The target is a lattice parameter a of 7.3272 Å, within 0.0500 Å, among 9 crystals of space group Pc that contain sulfur. The lattice parameter a is obtained for one candidate at a time from PBEsol calculations in CP2K. The table below lists the candidates together with their mean atomic masses, which are already known.

\begin{tabular}{lr}
\hline
candidate & mean atomic mass (u) \\
\hline
Li2ZnSnS4 & 41 \\
HfSnS4 & 71 \\
Li2Ga2SO3 & 29 \\
ZrSnS4 & 56 \\
Cd2Pb2TeSe2S & 120 \\
Li2MnSnS4 & 39 \\
Bi4SeS & 158 \\
TiSnS4 & 49 \\
HfVS4 & 60 \\
\hline
\end{tabular}

Within crystals of space group Pc that contain sulfur, earlier results show a larger lattice parameter a mostly accompanying a higher mean atomic mass, which guides the selection.

A first calculation for TiSnS4 yields 6.0031 Å. As the value falls short of the target, the next candidate is chosen with a higher mean atomic mass. This is Cd2Pb2TeSe2S (120 u), which yields 7.3513 Å. For Cd2Pb2TeSe2S, the value of 7.3513 Å falls within the tolerance, which concludes the search after two runs.